Among 11 crystals of space group R3m, we search for one with an effective hole mass of 1.52 mₑ, within 0.06 mₑ. Candidates are calculated one at a time with LDA in CP2K. Before the calculations, each structure was relaxed with PBEsol.

The band gap of each candidate is known from earlier calculations:

| candidate | band gap (eV) |
|---|---|
| Zn3Cd2Te4Se | 0.47 |
| Al6GaN7 | 2.79 |
| Al2GaB2P5 | 0.62 |
| ScInN2 | 1.32 |
| Si3SnO8 | 3.02 |
| CsGeBr3 | 0.57 |
| Al3In2As5 | 0.58 |
| ScAlBi2O6 | 2.34 |
| ZrSiC2 | 0.92 |
| Cs2Tl2I3Cl3 | 0.50 |
| Al4InSb5 | 0.80 |

Earlier results for crystals of space group R3m show that those with a larger band gap mostly have a larger effective hole mass, which guides the choice. The effective hole mass of Si3SnO8, the first candidate, comes out as 1.86 mₑ. To lower the result, ScAlBi2O6 is chosen for its smaller band gap of 2.34 eV. It gives 1.54 mₑ. This lies within tolerance, so this crystal is the one sought.